Searching among crystals of four elements for a crystal with a given mean nearest-neighbour distance

Question: which of these 15 crystals of four elements reaches a mean nearest-neighbour distance of 2.821 Å, within 0.030 Å? I answer it by calculating candidates one by one with PET-OMat-S in UPET. I use the known mean atomic mass of the candidates, given in the following table.

| candidate | structure | mean atomic mass (u) |
|---|---|---|
| Ga2InBSb4 | Pmm2 | 94.01 |
| ZrTiWC | P-6m2 | 83.74 |
| SiGePb2C4 | P3m1 | 70.39 |
| Li14P2N6O3 | P-3 | 11.65 |
| V2MnCuS7 | C2 | 40.44 |
| Ga2In2AsP3 | Cm | 67.12 |
| Sc2AlIn3N6 | P31m | 45.45 |
| Ca2Ti2S3O3 | Fmm2 | 32.01 |
| ZrTiWN3 | P3m1 | 60.83 |
| Al2B2AsP3 | Amm2 | 30.43 |
| BaFeSnTe4 | I-4 | 117.47 |
| HfV2MoO8 | P2 | 42.03 |
| LiFe6Si2Ge2 | R3m | 49.40 |
| Al2GaIn3As6 | Pm | 76.47 |
| Pb7Te3Se3S | Cm | 150.16 |

Earlier results for crystals of four elements show that those with a higher mean atomic mass mostly have a larger mean nearest-neighbour distance. I use this to choose the next candidate. For Al2B2AsP3, my first candidate, I obtain 2.141 Å. The value is too low, so the next candidate is Ga2InBSb4, with a higher mean atomic mass of 94.01 u. It yields 2.597 Å. A linear estimate from the last two results gives a mean atomic mass of about 125.24 u. The closest remaining candidate is BaFeSnTe4 (117.47 u), which yields 2.816 Å. The result is within the tolerance, so this is the crystal I wanted.